Among 11 crystals of space group P-43m, the search looks for a transverse speed of sound of 2.390 km/s, within 0.070 km/s. Each candidate receives its own calculation with PBEsol in VASP. Earlier calculations provide the mean nearest-neighbour distance of every candidate. The table shows these values.

| candidate | mean nearest-neighbour distance (Å) |
|---|---|
| MgZn3O4 | 1.970 |
| Ga4P3N | 2.154 |
| LuSc3N4 | 2.116 |
| Si4GeC3 | 1.991 |
| Mg3BeSe4 | 2.380 |
| Al4AsP3 | 2.385 |
| Ti4Pt4Sn3Pb | 2.662 |
| Nb4Co4Si3Ge | 2.413 |
| In4AsN3 | 2.251 |
| Zn4TeSe3 | 2.476 |
| Cd3HgS4 | 2.529 |

Earlier results for crystals of space group P-43m show that those with a larger mean nearest-neighbour distance mostly have a lower transverse speed of sound. This guides the choice of candidates. Starting with MgZn3O4, the search obtains 2.843 km/s. Too high. A candidate with a larger mean nearest-neighbour distance follows, namely LuSc3N4 at 2.116 Å, and yields 2.878 km/s. The result for LuSc3N4 moves away from the target, against the rule of thumb, so the mean nearest-neighbour distance does not settle the matter alone. Since the value lies above the target, the search picks In4AsN3, whose mean nearest-neighbour distance of 2.251 Å is larger. It gives 2.357 km/s. The crystal therefore fits the target, which ends the search.